I searched for the biaxial strain in the (10-10) plane at which the volume per atom of Ti3SiC2 (P6_3/mmc) comes to 12.3 Å³, with a tolerance of 0.1 Å³, running PBEsol in the unnamed plane-wave code. Keep in mind that I can only compute at 0, +1, +2 and +3 %.

My first run was at +1 %, which gives 11.9 Å³.
The current value is too low. I went to +3 % because stretching a crystal usually gives it more volume, and that run returned 12.3 Å³.
That is within the tolerance, so I stopped there.